Using r2SCAN in VASP 6.6.1, we look for the biaxial strain in the (001) plane that brings the density of Ge5Te4S (Cm) to 5.732 g/cm³, with a tolerance of 0.010 g/cm³. The available settings are limited to -1.2, 0, +1.2 and +2.4 %.

The first calculation is done at 0 %. It comes out at 5.643 g/cm³.
Our current value is too low, and stretching a crystal usually lowers its density. The search therefore moves to -1.2 %, which gives 5.725 g/cm³.
This lies within the tolerance around the target of 5.732 g/cm³, and the search stops after two runs.